# On the biaxial strain in the (0001) plane at which WSeS (R3m) attains a prescribed volume per atom

We seek the biaxial strain in the (0001) plane at which WSeS (R3m) attains a volume per atom of 18.898 Å³, within 0.030 Å³, using PBE+D3(BJ) calculations in VASP 6.6.1. Calculations are, however, available only at -0.75, 0, +0.75 and +1.5 %, so the answer must be drawn from these settings alone.

At +0.75 %, the calculation yields 18.711 Å³. +1.5 % is the setting taken next. The reasoning is straightforward: the value is at present too low, and stretching a crystal usually gives it more volume. At +1.5 % the calculation gives 18.918 Å³. This agrees with the target of 18.898 Å³ to within the tolerance, and the search ends after two runs. The runs, interpolated, suggest that 18.898 Å³ itself corresponds to approximately +1.428 %.